CeAg2As2 (P-3m1): locating the biaxial strain in the (10-10) plane that yields a chosen volume per atom

For CeAg2As2 (P-3m1), the biaxial strain in the (10-10) plane is sought at which the volume per atom equals 22.19 Å³ to within 0.03 Å³. The volume per atom is calculated with PBE using VASP 6.6.1. Only the settings -1.5, -1, -0.5 and 0 % were available for the calculations.

Starting at 0 %, the calculation yielded 22.39 Å³. It is known that stretching a crystal usually gives it more volume. As the present value is too high, the search moved to -0.5 %, which gave 22.25 Å³. The direction was correct but the step too small. Continuing to -1.5 % gave 21.99 Å³. The target is enclosed by the runs at -1.5 % and -0.5 %. A run at -1 %, which lies between them, gave 22.12 Å³. The target of 22.19 Å³ is bracketed by the results for -1 % and -0.5 %, which are neighbours among the available settings. Both miss the tolerance, so no setting is accepted. The result for -0.5 % is the closest, at 22.25 Å³. By linear interpolation the target would be reached at about -0.73 %.